At which biaxial strain in the (001) plane does the maximum zone-centre phonon frequency without LO shift of GeO2 (rutile) come to 777.61 cm⁻¹, within 1.00 cm⁻¹? This was determined from PBE calculations in Quantum ESPRESSO 7.5. Only the settings 0, +0.5, +1 and +1.5 % are accessible in the present set of runs.

Our initial setting of +1 % gives 769.76 cm⁻¹. This is too low. Since one run does not show which direction to take, a second run was made at +0.5 %, giving 777.65 cm⁻¹. Since this result is within the tolerance, no further runs were needed. In total, the search took two runs.